**Finding a crystal with a specified shear modulus among crystals of three elements**

The goal is a crystal with a shear modulus of 47 GPa, within 3 GPa. The candidates are 9 crystals of three elements. We compute them one after another with PBE in GPAW.

Earlier calculations give the mean nearest-neighbour distance of each candidate, as listed below.

| candidate | mean nearest-neighbour distance (Å) |
|---|---|
| ZrAlCu2 (Heusler) | 2.707 |
| Sc2PI3 (P4/mmm) | 2.833 |
| TaSiC2 (P-4m2) | 1.980 |
| CdPb2Te3 (P-3m1) | 3.170 |
| TaNbP2 (Pc) | 2.536 |
| Sn2TeSe (R-3m) | 3.078 |
| ZrCu2Au (Heusler) | 2.734 |
| SnPbO3 (cubic perovskite) | 2.228 |
| BaMgTe4 (P2_1/c) | 2.957 |

The choice of candidates follows a trend in earlier results for crystals of three elements. There, a larger mean nearest-neighbour distance mostly comes with a lower shear modulus.

Our first candidate, TaNbP2, yields 117 GPa. The value lies above the target, so we move to a larger mean nearest-neighbour distance. CdPb2Te3 has 3.170 Å and gives 15 GPa. By a linear estimate, the target corresponds to a mean nearest-neighbour distance of about 2.971 Å. BaMgTe4, at 2.957 Å, is the nearest remaining choice. It yields 10 GPa. BaMgTe4 departs from the expected trend. Its result lies further from the target. Other factors besides the mean nearest-neighbour distance must matter. Since the value is below the target, we try ZrAlCu2, with a smaller mean nearest-neighbour distance of 2.707 Å. This gives 47 GPa. The search is complete after four runs, as this crystal meets the target within the tolerance.